Wanted is the pressure at which the density of states near the Fermi level of Ti2TaPdSi4 (Pmmm) comes to 0.59 states/eV per atom, give or take 0.01 states/eV per atom. The answer comes from calculations with PBEsol in CP2K 2026.2. Runs are possible only at 0, 5, 10 and 20 GPa.

The first run is at 5 GPa and gives 0.67 states/eV per atom.

This is too high. One run does not show which way to go, so a second run follows at 20 GPa. It gives 0.59 states/eV per atom.

The result is close enough to the target. No further runs are needed.